Sifting through crystals of space group I-4 that contain selenium in pursuit of a given maximum zone-centre phonon frequency without LO shift

Among 11 crystals of space group I-4 that contain selenium, is there one whose maximum zone-centre phonon frequency without LO shift comes to 284.0 cm⁻¹, within 8.0 cm⁻¹? The maximum zone-centre phonon frequency without LO shift of each candidate is worked out in turn, using PET-MAD-S 1.6 in UPET. For each candidate, the mean nearest-neighbour distance has already been calculated. Those values are as follows.

| candidate | mean nearest-neighbour distance (Å) |
|---|---|
| SrLa4HgSe8 | 2.97 |
| CdGePbSe4 | 2.50 |
| Li2GePbSe4 | 2.51 |
| LiLaW2Se8 | 2.44 |
| AlGaHgSe4 | 2.45 |
| CdAg2SiSe4 | 2.43 |
| MgAg2GeSe4 | 2.47 |
| CdAu2SiSe4 | 2.42 |
| Cd5Te4Se | 2.76 |
| Zn5Te4Se | 2.56 |
| La4MgHgSe8 | 2.84 |

Among crystals of space group I-4 that contain selenium, a larger mean nearest-neighbour distance has usually gone together with a lower maximum zone-centre phonon frequency without LO shift. That pattern steers the search. First up is SrLa4HgSe8: its maximum zone-centre phonon frequency without LO shift comes out at 170.3 cm⁻¹. Since the value is below the target, a crystal with a smaller mean nearest-neighbour distance comes next. Cd5Te4Se, whose mean nearest-neighbour distance is 2.76 Å, yields 165.0 cm⁻¹. Cd5Te4Se goes the wrong way, which shows that the mean nearest-neighbour distance alone does not decide the outcome. The search continues. To bring the value up, the next choice has a smaller mean nearest-neighbour distance: MgAg2GeSe4, at 2.47 Å, giving 282.8 cm⁻¹. This is the crystal being sought, so the search ends here.